Finding the right strain along [100] under uniaxial stress for the band gap of Nb2O5 (C2/c)

Our aim was to tune the strain along [100] under uniaxial stress until the band gap of Nb2O5 (C2/c) came within 0.005 eV of 2.673 eV. All runs were done in GPAW with PBEsol. Only the settings -1.5, -1, -0.5 and 0 % were possible for the runs.

We started at -0.5 % and got 2.605 eV. The value is below the target, but from a single run we do not know in which direction to move. A second run at -1.5 % gives 2.672 eV. That is within the tolerance, so the search stops here.